The question is which pressure gives Ni3Cu (Cu3Au type) a density of 9.662 g/cm³, within 0.020 g/cm³. Runs at several settings with PBEsol in the unnamed plane-wave code answer it. For reference, the available settings are 0, 2, 4, 6 and 8 GPa, and no others.

The search starts at 0 GPa, with a result of 9.401 g/cm³. So far the result is too low, and pressure raises the density. The search therefore continues with 4 GPa, and the value becomes 9.571 g/cm³. The last two points define a straight line that meets the target at about 6.1 GPa. At 6 GPa, the closest available setting, the value is 9.652 g/cm³. This lies within the tolerance, so the search ends after three runs.